Matching a target density of states near the Fermi level within crystals that contain ruthenium

Aim: find which of 10 crystals that contain ruthenium has a density of states near the Fermi level of 1.42 states/eV per atom, within 0.04 states/eV per atom. The density of states near the Fermi level is calculated with rSCAN in VASP 6.6.1, one candidate at a time. The crystal structures were relaxed beforehand with PBE, a different method. The candidates, with their known mean atomic mass:

```
candidate            mean atomic mass (u)
TiRu (CsCl type)                     74.5
SrCaRu2O6 (P4/mmm)                   42.6
SrRuO3 (Cmcm)                        47.3
NiPdPtRu3 (Pmm2)                    110.6
NbRuO4 (Cmmm)                        43.0
TaRu2 (cubic Laves)                 127.7
Ru2Mo (cubic Laves)                  99.4
TiNi3Ru3W (Pmm2)                     88.9
Al3NiRu (I4mm)                       48.1
Sr2NbRuO6 (I4/m)                     46.5
```

For crystals that contain ruthenium, earlier results link mean atomic mass and density of states near the Fermi level. A higher mean atomic mass mostly comes with a higher density of states near the Fermi level. The choice below follows this. First candidate: Al3NiRu. Its density of states near the Fermi level comes out at 0.30 states/eV per atom. The last result is too low, so the search moves to a higher mean atomic mass. NiPdPtRu3 (110.6 u) gives 1.41 states/eV per atom. This crystal meets the target. The search is complete.